The biaxial strain in the (0001) plane required for a set density in ZnSiN2 (R3m)

For ZnSiN2 (R3m), the density depends on the biaxial strain in the (0001) plane. Using PBE+D3(BJ) in VASP, we search for the biaxial strain in the (0001) plane that gives 4.68 g/cm³, within 0.01 g/cm³. Consider only -0.8, 0, +0.8 and +1.6 %, since runs at any other setting are not possible here.

The first run, at -0.8 %, gives 4.86 g/cm³. The value so far is too high. Since stretching a crystal usually lowers its density, the next setting is 0 %. It gives 4.80 g/cm³. A straight line through the last two runs reaches the target at about +1.60 %. The nearest available setting is +1.6 %, which gives 4.68 g/cm³. The result is within the tolerance of the target value, so no further run is needed. The search took three runs.